Among 11 crystals of space group F-43m, we looked for one with a degree of spin polarisation near the Fermi level of 14.35 %, allowing 3.00 %, and evaluated the candidates one by one with PBE in VASP.

Below, each candidate is shown with its known mean atomic mass.

| candidate | mean atomic mass (u) |
|---|---|
| MnNiPdGe | 73 |
| TiCu4W | 81 |
| BaSrCrBiO6 | 58 |
| BaSrCrBiSe6 | 96 |
| MnInNiSn | 87 |
| BaSrDySbO6 | 61 |
| BaSrCrBiS6 | 68 |
| TaCo4W | 100 |
| TiNiCuW | 88 |
| TiNbFe4 | 61 |
| BaSrFeBiSe6 | 96 |

The choice is guided by earlier results for crystals of space group F-43m, in which a higher mean atomic mass mostly came with a lower degree of spin polarisation near the Fermi level.

For BaSrDySbO6, the first candidate, the degree of spin polarisation near the Fermi level is 100.00 %.

The value is above the target, and the next candidate therefore has a higher mean atomic mass. For BaSrCrBiSe6, with 96 u, the result is 45.72 %.

The result exceeds the target, so the next choice was TaCo4W, with its higher mean atomic mass of 100 u. It gives 15.41 %.

This is within the tolerance, so the crystal sought has been found after three runs.